**Finding the pressure that gives CaF2 (fluorite) its wanted density**

Which pressure gives CaF2 (fluorite) a density of 3.703 g/cm³, within 0.030 g/cm³, is the question here, and calculations with LDA in SIESTA 5.4.2 settle it. Only the settings 0, 5, 10 and 20 GPa enter the calculations, so the answer must come from among them.

A first run at 0 GPa returns 3.410 g/cm³.

The current result is too low, and pressure raises the density. The next run therefore uses 10 GPa and yields 3.699 g/cm³. This is within the tolerance of the target value, so the search ends.